# Finding the biaxial strain in the (001) plane that gives In4Te3S (Cmmm) the density I want

The question is at which biaxial strain in the (001) plane the density of In4Te3S (Cmmm) reaches 5.57 g/cm³, within 0.01 g/cm³, and PBE calculations in VASP 6.6.1 are used to find it. We can run the calculation at -0.8, 0, +0.8 and +1.6 % and at no other setting.

The first run, at -0.8 %, gives 5.69 g/cm³.

At this point the result is too high. We know that stretching a crystal usually lowers its density, so the search moves to 0 %, and that run gives 5.63 g/cm³.

A straight line through the last two runs reaches the target at about +0.80 %. The nearest available setting is +0.8 %, which gives 5.57 g/cm³.

That falls within the tolerance, so no further runs are needed.